**Biaxial strain in the (001) plane needed for a given strain normal to the plane in FeNi3Pt (I4mm)**

Calculations with PBE, run in VASP 6.6.1, were used to find the biaxial strain in the (001) plane that brings the strain normal to the plane of FeNi3Pt (I4mm) to 2.3 %, allowing a deviation of 0.3 %. Calculations for this entry are available only at -2, -1, +1 and +2 %.

The search begins at +2 %, where the result is -2.7 %.

Given that a crystal that is stretched in a plane usually gets thinner across it, a result that is too low calls for a move toward +1 %. The run there gives -1.3 %.

A linear estimate from the last two results puts the target near -1.6 %, so the next run is at -2 %, the closest setting available, and gives 2.4 %.

This result lies within the tolerance, and the search ends.